The pressure is varied until the mean nearest-neighbour distance of MgTiO3 (R-3c), calculated with PBEsol in Quantum ESPRESSO, lies within 0.002 Å of 1.925 Å. The choice is limited to 0, 3, 6 and 12 GPa, since runs are possible only there.

A first run at 0 GPa yields 1.957 Å. The value so far is too high. Since pressure usually brings the atoms closer together, the next setting is 3 GPa, which gives 1.948 Å.

By a straight line through the last two points the target lies at about 10.7 GPa. The run at 12 GPa, nearest to it, gives 1.924 Å. This meets the target of 1.925 Å within the tolerance after three runs.